Finding the strain along [11-20] under uniaxial stress that gives LaTiAl4 (P6/mmm) a target mean nearest-neighbour distance

At which strain along [11-20] under uniaxial stress does the mean nearest-neighbour distance of LaTiAl4 (P6/mmm) reach 2.748 Å, within 0.001 Å? You answer this with r2SCAN+SOC calculations in the unnamed code. Only the settings 0, +1.5, +3 and +4.5 % are available for runs.

A first calculation at +3 % gives 2.752 Å. That is too high, and one run does not show which way to go, so the second run uses +1.5 %. It gives 2.755 Å. Drawing a straight line through the last two results puts the target near +5.0 %. The run at +4.5 %, the nearest setting, gives 2.748 Å. The value is within the tolerance, and the search ends after three runs.